Among 12 crystals that contain tin, which one has a volume per atom of 10.9 Å³, within 0.6 Å³? PET-MAD-S 1.6+D3(BJ) calculations in UPET are run for one candidate at a time.

Candidates and their known mean atomic mass:

| candidate | mean atomic mass (u) |
|---|---|
| MgSnO3 (R-3) | 38 |
| Ti2Sn3S10 (C2/m) | 51 |
| Zr4Hf3SnS16 (C2/m) | 64 |
| GeSn3Se8 (P2/m) | 88 |
| Si3SnO8 (Cmmm) | 28 |
| TiSnS4 (P-3m1) | 49 |
| TiSn4S10 (C2/m) | 56 |
| SnPbP2 (R3m) | 97 |
| PtSnSe2S2 (P2/m) | 89 |
| SnSiO4 (I4_1md) | 35 |
| GeSn2Se4S2 (Cm) | 77 |
| SnO2 (Pa-3) | 50 |

Trend for crystals that contain tin: higher mean atomic mass, mostly larger volume per atom. Used to guide the search. Starting with Ti2Sn3S10 gives a volume per atom of 21.6 Å³. Above the target. A lower mean atomic mass is needed, so Si3SnO8 comes next, with 28 u. Its result is 8.7 Å³. A straight line through the last two results puts the target at a mean atomic mass of about 32 u. Of the candidates left, SnSiO4 comes nearest, with 35 u. It gives 9.9 Å³. Linear estimate: a mean atomic mass of about 41 u. Nearest remaining candidate: MgSnO3, with 38 u. Result: 11.2 Å³. That matches 10.9 Å³. Search done after four runs.